## Setting biaxial strain in the (0001) plane so that TaWS4 (P-6m2) has the wanted strain normal to the plane

We look for the biaxial strain in the (0001) plane that brings the strain normal to the plane of TaWS4 (P-6m2) to 0.23 %, within 0.05 %, calculating each setting with PBE+D3(BJ) in VASP. Only the settings -2, -1, +1 and +2 % are available, so the search is limited to these values.

First setting: -2 %. Result: 0.49 %. The value so far is too high. Since a crystal that is stretched in a plane usually gets thinner across it, we move to -1 %, which gives 0.24 %. This meets the target of 0.23 % within the tolerance. The search is complete.